### Search for a specified effective electron mass among single layers

Which of 14 single layers has an effective electron mass of 0.53 mₑ, to within 0.02 mₑ? To answer this, the effective electron mass is calculated for individual candidates in turn, using PBE in GPAW. The table below lists the band gap of each candidate, as known from earlier calculations.

| candidate | band gap (eV) |
|---|---|
| Pb4SO3 | 1.52 |
| LaLuGeI2 | 0.37 |
| InGeSbTe4 | 0.42 |
| CaZnH4O4 | 2.88 |
| Ge3PbSe4 | 1.18 |
| Ga8TeSe3S4 | 1.81 |
| Al2GaInSe4 | 2.02 |
| Cr2GeSnTe6 | 0.34 |
| Al5Ga2InSe8 | 2.05 |
| AuCl | 2.24 |
| InGeBiS4 | 0.30 |
| BiCl3 | 3.36 |
| HfSn2Se3S3 | 0.45 |
| Bi5SbTe9 | 0.86 |

For single layers, earlier results indicate that the effective electron mass is mostly larger where the band gap is larger. This trend is used to select the next candidate.

Starting with Al2GaInSe4, the calculation yields an effective electron mass of 0.47 mₑ. Since the result falls short of the target, the next candidate should have a larger band gap. This is Al5Ga2InSe8 (2.05 eV), which gives 0.54 mₑ. The crystal sought has thus been found after two runs.